I want to find, among 13 crystals with the Heusler structure that contain silicon, one with a Fermi velocity of 4.41 ×10⁵ m/s within 0.20 ×10⁵ m/s. Each candidate is calculated separately with PBE in GPAW 26.7.0.

I start from the mean nearest-neighbour distances found in earlier calculations, listed here for each candidate.

```
candidate  mean nearest-neighbour distance (Å)
Ru2SiGe                                  2.589
MnRh2Si                                  2.599
VMn2Si                                   2.459
BeCo2Si                                  2.327
VFe2Si                                   2.441
MnCo2Si                                  2.442
MnAg2Si                                  2.767
Ni2RuSi                                  2.493
BePt2Si                                  2.574
RuWSi2                                   2.602
VCo2Si                                   2.461
MnNi2Si                                  2.469
VOs2Si                                   2.588
```

I choose using a trend from earlier results for crystals with the Heusler structure that contain silicon: where the mean nearest-neighbour distance is larger, the Fermi velocity is mostly higher as well.

The first candidate is VOs2Si. Its Fermi velocity is 2.69 ×10⁵ m/s.

To bring the value up I need a larger mean nearest-neighbour distance, so I calculate RuWSi2 (2.602 Å) and find 4.48 ×10⁵ m/s.

This crystal is the answer, and I need no further candidates.